The question here is which of 9 crystals that contain calcium reaches a maximum zone-centre phonon frequency without LO shift of 322 cm⁻¹, give or take 20 cm⁻¹. We calculated the maximum zone-centre phonon frequency without LO shift one candidate at a time, using PBE in VASP 6.6.1.

The table below lists the volume per atom of each candidate, taken from earlier calculations.

| candidate | structure | volume per atom (Å³) |
|---|---|---|
| Ca3Ag3AsP2 | P-6 | 20.71 |
| BaCaTi2O6 | Pmm2 | 13.15 |
| Ca2ZrTiO6 | Pmm2 | 13.76 |
| CaCl2 | Pnnm | 29.11 |
| CaLiAlP2 | Pmmm | 23.93 |
| CaCdF4 | R-3m | 13.90 |
| Ca3SnO | Pm-3m | 22.80 |
| CsCaBr3 | P6_3/mmc | 40.02 |
| CaHfO3 | cubic perovskite | 13.80 |

Earlier results for crystals that contain calcium show that those with a larger volume per atom mostly have a lower maximum zone-centre phonon frequency without LO shift. We used this to guide which candidate to try. We started with Ca3Ag3AsP2, which gives 242 cm⁻¹. This is too low, so next we tried a crystal with a smaller volume per atom: CaCdF4, whose volume per atom is 13.90 Å³. It gives 323 cm⁻¹. This matches 322 cm⁻¹ within the tolerance, so the search is over.